Which of the crystals that contain barium has the wanted maximum zone-centre phonon frequency without LO shift

We want to find, among 14 crystals that contain barium, a crystal whose maximum zone-centre phonon frequency without LO shift is 187 cm⁻¹, allowing 20 cm⁻¹. The maximum zone-centre phonon frequency without LO shift is calculated for one candidate after another with SevenNet-l3i5 in SevenNet. The following table lists the mean nearest-neighbour distance for each candidate, taken from earlier calculations.

| candidate | mean nearest-neighbour distance (Å) |
|---|---|
| BaCaW2S6 (P4/mmm) | 2.574 |
| BaTiAl2O6 (P4/mmm) | 1.990 |
| BaTiTe3 (P6_3/mmc) | 2.972 |
| Ba3TaPb2O9 (P4/mmm) | 2.275 |
| Ba2MnSnO6 (P4/mmm) | 2.187 |
| Ba2SrZr3O9 (Pmm2) | 2.258 |
| BaSrCuP2 (Cmc2_1) | 2.653 |
| BaSr2Zr3O9 (P4/mmm) | 2.274 |
| Ba2ZrTiSe6 (Pmm2) | 2.724 |
| Ba2TlPCl2 (P-6m2) | 3.289 |
| Ba2Fe4Se3S3 (Amm2) | 2.385 |
| BaSrZr2O6 (I-42m) | 2.247 |
| BaNiWSnO6 (F-43m) | 2.151 |
| BaSrTiO4 (I4mm) | 2.182 |

We are guided by earlier results for crystals that contain barium, in which those with a larger mean nearest-neighbour distance mostly show a lower maximum zone-centre phonon frequency without LO shift.

We start with BaSrTiO4, which gives 529 cm⁻¹. The result exceeds the target. Next comes BaSrCuP2, with a larger mean nearest-neighbour distance of 2.653 Å, and it gives 265 cm⁻¹. The straight line through the two most recent results meets the target at a mean nearest-neighbour distance near 2.792 Å. So Ba2ZrTiSe6 is next, at 2.724 Å, and it gives 251 cm⁻¹. Since the value is too high, we pick a candidate with a larger mean nearest-neighbour distance. That is BaTiTe3, at 2.972 Å, which yields 194 cm⁻¹. This is the crystal we were looking for, and the search ends here.